This search looks for the thickness of a film with (110) faces giving CaH2 (fluorite) an electron affinity of 2.481 eV, with a tolerance of 0.020 eV. Each run is a PBEsol calculation in GPAW. Runs can only be done at 5.7, 11.4, 17.1 and 22.8 Å. Nothing in between is available.

A first calculation at 17.1 Å comes out at 2.431 eV.

As the value is too low and a single run gives no direction, the next run is at 5.7 Å. It comes out at 1.837 eV.

The value moved away from the target, so we turn back and try 22.8 Å on the other side, which gives 2.473 eV.

This meets the target of 2.481 eV to within the tolerance, and the search ends.